# Tuning the minimum direct gap of Sr2MgNb2PbO9 (P-3m1) by pressure

Search for the pressure that brings the minimum direct gap of Sr2MgNb2PbO9 (P-3m1) to 3.152 eV, within 0.010 eV, using PBE calculations in VASP. We are restricted to 0, 5, 10, 15 and 20 GPa. Any other setting cannot be run.

Began at 0 GPa and got 3.046 eV.

A value below the target at the end of the range leaves only one direction open. The run with 10 GPa comes next and gives 3.191 eV.

Drawing a straight line through the last two points puts the target near 7.3 GPa. The closest setting on offer is 5 GPa. Result: 3.123 eV.

No setting meets the tolerance. 5 GPa and 10 GPa are neighbours and the target of 3.152 eV lies between their results, but neither is close enough. Closest is 5 GPa, at 3.123 eV. A straight line between the two reaches the target at about 7.1 GPa.

Summary of the runs above, earliest first.

```
pressure (GPa)  minimum direct gap (eV)
0                                 3.046
10                                3.191
5                                 3.123
```